# Going through crystals that contain zirconium to match an effective electron mass

Here we have 10 crystals that contain zirconium, and we want the one whose effective electron mass is 0.527 mₑ, give or take 0.020 mₑ. The effective electron mass of each candidate gets calculated with r2SCAN in VASP 6.6.1, one after the other. These calculations start from structures relaxed earlier with another method, namely PBE. From earlier calculations we already know the minimum direct gap of each candidate:

| candidate | structure | minimum direct gap (eV) |
|---|---|---|
| Zr2Si3C5 | R3m | 0.53 |
| Zr3HfO8 | P2 | 4.81 |
| Zr3HfO8 | Pmmm | 3.86 |
| BaSrZr2O6 | Imm2 | 4.05 |
| ZrHfPb2O6 | P4mm | 2.86 |
| ZrSiO4 | F-43m | 5.44 |
| Zr3Hf2O10 | I4/mmm | 4.00 |
| BaZrAl2O6 | R32 | 3.56 |
| BaZrO3 | cubic perovskite | 3.90 |
| CaZrSO2 | P4/mmm | 3.06 |

Here is what guides the choice: among crystals that contain zirconium, a larger minimum direct gap mostly goes with a larger effective electron mass, going by earlier results.

Starting with ZrSiO4, we get an effective electron mass of 0.661 mₑ. The result exceeds the target, and the search turns to a smaller minimum direct gap. The choice is Zr3HfO8 (P2), at 4.81 eV, which yields 1.462 mₑ. That didn't go as expected. With Zr3HfO8 (P2) we landed further from the target, so clearly the minimum direct gap isn't all that matters. As the last result is too high, we pick Zr2Si3C5, whose minimum direct gap of 0.53 eV is smaller, and find 0.520 mₑ. So the search is over, since this crystal is the one being looked for.